Aim: among 14 crystals that contain indium, find one with a transverse speed of sound of 3.50 km/s, within 0.09 km/s. Candidates are calculated one by one with MACE-MPA-0 in MACE. Known mean atomic mass of the candidates:

```
candidate     structure  mean atomic mass (u)
In2CdGeSb4        I-42m                112.72
GaIn2Te3           C2/m                113.69
In3Ag2Au3Pd4       Imm2                131.40
AlIn2Sb3          I-4m2                103.65
InBiSbAs            R3m                130.12
In3SbAs2           Imm2                102.68
YGa2InO6          P-3m1                 43.92
In2Ag3BiO6         C2/m                 71.52
TiInH2O4             Pm                 28.59
Al4InN5            R-3m                 29.28
In3AuSn              Cm                132.03
GaIn2SbAs2        I-4m2                 95.16
In4SbAs2P            Pm                 95.23
InNiCuAg         P4/mmm                 86.23
```

Since a higher mean atomic mass has mostly meant a lower transverse speed of sound for crystals that contain indium in earlier results, the next candidate is picked by its mean atomic mass.

In3Ag2Au3Pd4 comes first. Its transverse speed of sound is 1.54 km/s.

The result is too low. Next comes In2Ag3BiO6, whose mean atomic mass is lower (71.52 u). It gives 1.92 km/s.

Since the result falls short of the target, the next candidate is chosen with a lower mean atomic mass. This is TiInH2O4, with a mean atomic mass of 28.59 u, and its calculation yields 3.52 km/s.

With this result the search has found its crystal, after three runs.